The density of LaScFeBiO6 (R3) is to reach 6.90 g/cm³, within 0.01 g/cm³, by a suitable choice of biaxial strain in the (0001) plane. Calculations with SevenNet-l3i5+D3(BJ) in SevenNet find it. The available settings are limited to 0, +0.8, +1.6 and +2.4 %.

At 0 %, the first run gives 7.02 g/cm³. With the value too high and given that stretching a crystal usually lowers its density, the search moves to +0.8 %. Result: 6.95 g/cm³.

A straight line through the last two runs reaches the target at about +1.37 %. The nearest available setting is +1.6 %, which gives 6.90 g/cm³. The result meets the target 6.90 g/cm³ within the tolerance, so no further run is needed.